## Tuning the density of GaIn2P3 (Imm2) through the share of P replaced by As

The question here is which share of P replaced by As brings the density of GaIn2P3 (Imm2) to 5.1 g/cm³ within 0.1 g/cm³. It is answered with r2SCAN calculations in VASP 6.6.1. The choice is limited to 0, 16.7, 50, 83.3 and 100 %, because runs were possible only at these settings.

The search begins at 100 %, and the result there is 5.5 g/cm³. With the first run at the limit of the range and its value too high, only the settings on the far side were left to try. 83.3 % came next and gave 5.3 g/cm³. The last step went the right way but not far enough, so the next run is at 50 %, further on. It gives 5.1 g/cm³. This is within the tolerance, so the search ended after three runs.